For Li4Mg2SnPb (R-3m), the aim is a uniaxial stress of -2.9 GPa within 0.3 GPa. The strain along [0001] under uniaxial stress is varied, and each setting is calculated with PBE in VASP. Only the settings -3, -1.5, +1.5 and +3 % were available for the runs.

Starting at -1.5 %, we obtain -1.4 GPa. With the value too high, the choice of the next setting follows from the fact that more stretching needs more tensile stress. Accordingly, -3 % is tried next, and it yields -3.1 GPa. This is within the tolerance of the target, so the search ends here.